### Finding the share of Mg replaced by Cd at which Mg3As2 (Pn-3m) reaches a given density

The problem is to find the share of Mg replaced by Cd at which the density of Mg3As2 (Pn-3m) reaches 3.13 g/cm³, within 0.10 g/cm³. Calculations with PBE in the unnamed code are used to answer it. Only the settings 0, 16.7, 50, 83.3 and 100 % may be used for runs. Intermediate values are not accessible.

The calculation at 50 %, our starting point, gives 4.67 g/cm³. Because the value is too high and its dependence on the setting is not yet known, a second run follows at 16.7 %. It gives 3.63 g/cm³. Drawing a straight line through the two most recent points, we expect the target at roughly 1 %. The closest setting we can use is 0 %. It gives 3.08 g/cm³. This value is close enough to 3.13 g/cm³, and the search is complete after three runs.